For ZrHf2TiBr4N4 (single layer), the biaxial strain in its plane is sought at which the film height equals 5.77 Å to within 0.01 Å. The runs were made in VASP with r2SCAN. For this question, results can be obtained at 0, +0.75, +1.5 and +2.25 % only.

A first run was made at 0 %, giving 5.80 Å. The first run used an extreme setting and gave too high a value. The search can therefore proceed in one direction only, and +1.5 % is selected next. The result is 5.74 Å. Drawing a straight line through the last two results gives about +0.75 % for the target. At +0.75 %, the nearest setting available, 5.77 Å was found. The result lies within the tolerance of the target, and no further runs are made. In total, three runs were required.

The runs reported so far are collected in the following table, in the order in which they were made.

```
strain (%)  height (Å)
0                 5.80
1.5               5.74
0.75              5.77
```